### Setting the lattice parameter a of Sr2TiPbO6 (Amm2) by pressure

For Sr2TiPbO6 (Amm2), the pressure is sought that brings the lattice parameter a to 8.05 Å, within 0.01 Å, using MACE-MPA-0 calculations in MACE. Calculations are available only at 0, 3, 6, 9 and 12 GPa.

The first run, at 0 GPa, gives 8.11 Å.
The value so far is too high. Since pressure usually shortens the lattice parameters, the next run uses 6 GPa, which gives 8.05 Å.
This is within the tolerance, so the search ends.